# Searching crystals that contain aluminium for a crystal with a given entropy at 298 K

Which of 12 crystals that contain aluminium has an entropy at 298 K of 15.52 J/(K·mol of atoms), within 0.90 J/(K·mol of atoms)? We calculate the entropy at 298 K one candidate at a time with PBEsol in VASP 6.6.1.

The candidates and their volumes per atom, known from earlier calculations, appear in the table.

```
candidate,structure,volume per atom (Å³)
YAl2Si2,P-3m1,19.626
TiAlN2,P-4m2,11.259
HgAl2Se4,I-4,25.352
LiAl3,Cu3Au type,16.027
Al3Ag,P4/mmm,16.253
AlGaIn2N4,P-42m,13.039
Al3As2N,Cmc2_1,17.595
Al2InP2N,I-4m2,17.631
AlGa3O6,R3,9.430
AlB3As4,P-43m,15.893
La3AlN,Pm-3m,25.388
AlAgTe2,I-42d,29.904
```

For crystals that contain aluminium, earlier results show that the entropy at 298 K mostly rises with the volume per atom, with a larger volume per atom giving a higher entropy at 298 K. This steers the search.

The search begins with Al3As2N. Its entropy at 298 K is 22.32 J/(K·mol of atoms). Too high. We therefore turn to AlGaIn2N4, whose volume per atom is smaller at 13.039 Å³, and obtain 18.22 J/(K·mol of atoms). The linear estimate through the last two points is a volume per atom of 10.039 Å³. The nearest candidate still open is AlGa3O6, with 9.430 Å³. The result is 15.22 J/(K·mol of atoms). This crystal meets the criterion, and the search closes.